### Screening point defects in crystals that contain aluminium for a target substitution energy

Task: find which of 13 point defects in crystals that contain aluminium has a substitution energy of 2.140 eV, within 0.200 eV. Substitution energy is calculated one candidate at a time with PBE in VASP 6.6.1.

The table lists the distance to the site's neighbours of every candidate, taken from earlier calculations.

\begin{tabular}{lrrr}
\hline
candidate & crystal structure & defect & mean distance to neighbours (Å) \\
\hline
AlGa2SbAs2 & Cm & Bi-doped, cell of 36 atoms & 2.7172 \\
Al3Pd2 & P-3m1 & Zn-doped, cell of 30 atoms & 2.6052 \\
TaAlSiC & R3m & Ga-doped, cell of 28 atoms & 2.9145 \\
AlGaAg2O4 & P-3m1 & Zn-doped, cell of 32 atoms & 2.0830 \\
Sc3AlN4 & I4/mmm & Ti-doped, cell of 32 atoms & 2.1671 \\
AlCuS2 & I-42d & Ga-doped, cell of 32 atoms & 2.3150 \\
MgAlInO4 & R3m & Zn-doped, cell of 28 atoms & 1.9982 \\
AlIn5P6 & Pm & Hg-doped, cell of 24 atoms & 2.5596 \\
Al3InSb2AsP & Pmm2 & S-doped, cell of 32 atoms & 2.5475 \\
Al5GaN6 & P31m & C-doped, cell of 36 atoms & 1.9700 \\
NbAlFe2 & Heusler & Ta-doped, cell of 32 atoms & 2.5581 \\
Al4AsP3 & P-4m2 & Ge-doped, +1.5\% biaxial strain in the (001) plane, cell of 32 atoms & 2.4958 \\
AlN & zinc blende & Ge-doped, cell of 54 atoms & 1.9027 \\
\hline
\end{tabular}

In earlier results for point defects in crystals that contain aluminium, the distance to the site's neighbours and the substitution energy mostly move in opposite directions. A candidate with a larger distance to the site's neighbours is therefore expected to have a lower substitution energy.

First run: Zn-doped Al3Pd2, giving 0.630 eV. The value is too low. Ge-doped Al4AsP3, whose distance to the site's neighbours is smaller at 2.4958 Å, gives 2.248 eV. The result lies within the tolerance, so the search stops at this crystal.